Search among 8 crystals of space group P4/mmm that contain carbon for a maximum atomic spin moment of 2.43 μB (tolerance 0.02 μB). Each candidate run separately, PBE in CP2K.

Earlier calculations give the following density of states near the Fermi level for the candidates.

```
candidate  DOS within 0.2 eV of the Fermi level (states/eV per atom)
NbCrCN                                                         0.369
NbCrC2                                                         0.486
CrMoC2                                                         0.416
Mn2GaFeC                                                       0.796
FeCo2SnC                                                       0.547
HfCrCN                                                         0.344
NbCrSiC                                                        0.497
TaCrC2                                                         0.425
```

For crystals of space group P4/mmm that contain carbon, earlier results give a trend: where the density of states near the Fermi level is higher, the maximum atomic spin moment is mostly smaller. The choice of candidates follows this.

First candidate: NbCrCN. Maximum atomic spin moment: 2.93 μB. Above target, so higher density of states near the Fermi level next: FeCo2SnC, density of states near the Fermi level 0.547 states/eV per atom, gives 1.69 μB. Linear estimate puts the density of states near the Fermi level at about 0.441 states/eV per atom, so TaCrC2 (0.425 states/eV per atom) is next. It gives 2.44 μB. This is the crystal sought. Search closed.